A target formation energy: choosing among crystals that contain molybdenum

We look for a formation energy of −0.6414 eV/atom, within 0.0200 eV/atom, among 9 crystals that contain molybdenum, calculating one candidate at a time with r2SCAN+rVV10 in VASP. Each candidate's mean nearest-neighbour distance is known from earlier calculations and is shown below.

<table>
<tr><th>candidate</th><th>structure</th><th>mean nearest-neighbour distance (Å)</th></tr>
<tr><td>Mo4Te7Se</td><td>Cm</td><td>2.68</td></tr>
<tr><td>MoSeS</td><td>P6_3mc</td><td>2.46</td></tr>
<tr><td>TiMo3</td><td>Fm-3m</td><td>2.72</td></tr>
<tr><td>WMo3O12</td><td>Amm2</td><td>1.80</td></tr>
<tr><td>NbVMo2</td><td>P4/mmm</td><td>2.72</td></tr>
<tr><td>WMoTe4</td><td>P-6m2</td><td>2.72</td></tr>
<tr><td>ReW2MoTe8</td><td>Pmm2</td><td>2.71</td></tr>
<tr><td>Mo2SiC</td><td>R-3m</td><td>2.26</td></tr>
<tr><td>TaNb2MoC2</td><td>P3m1</td><td>2.17</td></tr>
</table>

In earlier results for crystals that contain molybdenum, the formation energy mostly rises with the mean nearest-neighbour distance, so a larger mean nearest-neighbour distance points to a higher formation energy. This guides our choice.

The first candidate is ReW2MoTe8, with a formation energy of −0.0774 eV/atom. This lies above the target. A crystal with a smaller mean nearest-neighbour distance comes next, namely MoSeS (2.46 Å), and the result is −0.6370 eV/atom. So this is the crystal we wanted, found after two runs.